Search among crystals that contain bromine for a target bulk modulus

This search looked for a bulk modulus of 35 GPa, within 1 GPa, among 10 crystals that contain bromine. The bulk modulus was computed candidate by candidate with LDA in VASP. The formation energy of each candidate was known from earlier calculations and is listed below.

```
candidate	formation energy (eV/atom)
CsPbBr2Cl (P4/mmm)	-1.548
CuSbBr4 (P2/m)	-0.714
Zn2AsBr (P3m1)	-0.378
Cs2Sn2Br3Cl3 (Cm)	-1.534
RbKIBr (R3m)	-1.868
CsBa2PBr2 (P-6m2)	-1.746
MgSn2Br6 (P-31m)	-1.222
Li5Br2Cl3 (R-3m)	-1.936
CsPbBrCl2 (P4/mmm)	-1.593
MoAsBr (R3m)	-0.371
```

Earlier data on crystals that contain bromine linked a higher formation energy with a higher bulk modulus in most cases. This relation, limited to crystals that contain bromine, directed the search.

The first candidate was Cs2Sn2Br3Cl3, with a calculated bulk modulus of 28 GPa. Too low. A higher formation energy was sought, and CuSbBr4, at −0.714 eV/atom, gave 35 GPa. It matched 35 GPa within the tolerance, which identified it as the crystal looked for. The search took two runs.